Finding the strain along [11-20] under uniaxial stress that gives In4As3P (R3m) a chosen transverse strain

This section searches for the strain along [11-20] under uniaxial stress that brings the transverse strain of In4As3P (R3m) to −0.6 %, to within 0.1 %, using GFN1-xTB calculations in tblite. For this question the available settings are -2.4, -1.2, +1.2 and +2.4 %. No other values can be computed.

Starting at −2.4 %, the calculation gives 0.8 %. It is known that a crystal that is stretched in one direction usually shrinks across it. As the value obtained so far is too high, the search moves to +1.2 %, and the result there is −0.4 %. Moving on in the same direction, the next run at +2.4 % gives −0.9 %. Since the results for +1.2 % and +2.4 % bracket −0.6 % but neither is within the tolerance, no available setting meets the target. The closest result, −0.4 %, comes from +1.2 %. A linear estimate between the two puts the target at approximately +1.7 %.